The question here is at which biaxial strain in the (001) plane the density of Zr2CrB2 (P4/mbm) comes within 0.010 g/cm³ of 6.480 g/cm³. I answered it with PBE calculations in the unnamed code. Calculations are possible at 0, +1, +2 and +3 % only, and at no other setting.

A first calculation at +2 % gives 6.298 g/cm³.

So far the value is too low. Since stretching a crystal usually lowers its density, I moved to +1 %, which gives 6.385 g/cm³.

The linear estimate from the last two runs is about -0.1 %. I used 0 %, the nearest setting available, and it gives 6.473 g/cm³.

That result lies close enough to the target of 6.480 g/cm³, and the search stops after three runs.